Calculations with PET-OMat-S in UPET 0.3.1 were used to find the biaxial strain in the (001) plane at which SrLi2Nb2O7 (Cmcm) has a strain normal to the plane of 1.06 %, within 0.10 %. Calculations are available only at -1.5, -0.75, +0.75 and +1.5 %.

The starting point was +1.5 %, which gave -1.01 %. So far the result is too low. It is known that a crystal that is stretched in a plane usually gets thinner across it. The search therefore moves to +0.75 %. There the value is -0.52 %. From the last two runs, a linear estimate puts the target at about -1.67 %. The run at the nearest setting, -1.5 %, yielded 1.01 %. This lies within the tolerance of the target value. No further runs are needed.